This entry searches for the share of Al replaced by B at which the formation energy of Al5GaAs6 (Cm) is 0.071 eV/atom, allowing 0.020 eV/atom. PBE calculations in CP2K 2026.2 supply the values. The calculations can be set up at 0, 20, 60, 80 and 100 %, and at no other settings.

The first run, at 60 %, gives −0.041 eV/atom. The result lies below the target, and the direction is not yet known. A run at 0 % gives −0.468 eV/atom. A straight line through the last two runs reaches the target at about 76 %. The nearest available setting is 80 %, which gives 0.027 eV/atom. That moved toward the target without reaching it. Going further, to 100 %, gives 0.076 eV/atom. The target of 0.071 eV/atom is now met within the tolerance, so the search ends after four runs.